Finding the biaxial strain in the (0001) plane that gives Bi2TeI (R-3m) a chosen density

For Bi2TeI (R-3m), which biaxial strain in the (0001) plane gives a density of 7.656 g/cm³, to within 0.010 g/cm³? Calculations with PBE+D3(BJ), run in VASP 6.6.1, will tell us. The runs are restricted to -3.6, -2.4, -1.2 and 0 %, and no other settings can be used.

At −1.2 %, the first calculation gives 7.694 g/cm³. The value so far is too high. Since stretching a crystal usually lowers its density, the next setting should be 0 %, which gives 7.626 g/cm³. Neither −1.2 % nor 0 % gives a result within the tolerance, even though the target of 7.656 g/cm³ lies between them and they are adjacent settings. The closest result is that of 0 %, namely 7.626 g/cm³, and a linear estimate places the target at about −0.5 %.